### Searching films with (11-20) faces that contain antimony for a given electron affinity

We look among 9 films with (11-20) faces that contain antimony for one whose electron affinity equals 4.116 eV to within 0.020 eV. Each candidate in turn receives an LDA calculation in GPAW. Before these calculations, we relax the crystal structures with r2SCAN.

For each candidate, the band gap is already known from previous calculations. The table collects these values.

```
candidate          crystal structure    film  band gap (eV)
AlSb(11-20)                 wurtzite  13.0 Å          1.046
Al3BiSbAs(11-20)                P3m1   4.3 Å          1.558
Ga2BSbAs2(11-20)                P3m1   9.7 Å          0.584
SbAs(11-20)                      R3m   6.1 Å          0.461
AlGa2SbAs2(11-20)               P3m1   4.1 Å          1.471
AlIn2Sb3(11-20)                 P3m1   9.1 Å          0.858
AlGa2Sb2As(11-20)               P3m1   6.4 Å          0.183
Al2GaSb3(11-20)                 P3m1   8.7 Å          0.730
InAlSb2(11-20)                  P3m1   8.9 Å          1.016
```

The choice of the next candidate follows a trend seen in earlier results for films with (11-20) faces that contain antimony: a larger band gap mostly comes with a smaller electron affinity.

We take Al3BiSbAs(11-20) first and obtain an electron affinity of 3.629 eV. Since the result falls short of the target, the next candidate has a smaller band gap. We take InAlSb2(11-20) (1.016 eV) and find 4.115 eV. This is the crystal the search looks for, and the search ends after two runs.